**Screening crystals that contain mercury for a target density**

Among 10 crystals that contain mercury, one with a density of 6.20 g/cm³ (within 0.20 g/cm³) is sought. Candidates are calculated one after the other with PET-OMAD-S in UPET.

The known values of mean atomic mass for all candidates are given in the following table.

```
candidate	mean atomic mass (u)
Zn2Hg4Te3Se3 (Pm)	129.40
Zn3HgS4 (P-4m2)	65.62
Cd2HgTeS2 (P3m1)	102.86
Cd4HgTe3Se2 (Imm2)	119.10
Mg2CdHg2Te5 (C222_1)	120.02
LaHg2 (P6/mmm)	180.03
HgZnTe2 (P6_3mc)	130.29
Hg5Te3S2 (I4/mmm)	144.99
HgSnPb3S5 (I4mm)	110.12
Hg8SeS7 (P3m1)	119.26
```

Previous results on crystals that contain mercury were used as a guide. For these, a higher mean atomic mass has mostly been accompanied by a higher density. A first calculation for Hg8SeS7 yields 7.69 g/cm³. The value is too high. A candidate with a lower mean atomic mass, Cd2HgTeS2 at 102.86 u, was calculated next and yields 6.14 g/cm³. The search therefore stops here, since this is the crystal that was sought.